### Pressure as a means to set the lattice parameter a of NaInTe2 (I4/mcm)

The aim here is to find the pressure that gives NaInTe2 (I4/mcm) a lattice parameter a of 8.31 Å, within 0.01 Å. All runs use r2SCAN, in the unnamed plane-wave code. Values can be obtained at 0, 0.5, 1 and 2 GPa, but not in between.

Starting at 0 GPa, the value is 8.38 Å. The result so far is too high. Since pressure usually shortens the lattice parameters, the next setting is 1 GPa. It gives 8.25 Å. A straight line through the last two runs reaches the target at about 0.54 GPa. The nearest setting available is 0.5 GPa. It gives 8.31 Å. This is within the tolerance. The search ends here.